Target: a shear modulus of 59.3 GPa within 0.4 GPa for Si (diamond). Variable: share of Si replaced by Ge. Calculations: PBEsol, the unnamed code. Restriction: the setting is limited to 0, 25, 50 and 75 %.

First result, at 75 %, is 53.2 GPa.

Since the first run already sat at an end of the range and came out too low, every remaining candidate lies on one side of it. Next: 50 %. Result: 57.3 GPa.

Since the last step did not go far enough, the next run is further on, at 25 %. Result: 59.2 GPa.

This is close enough to the target, and the search ends here after three runs.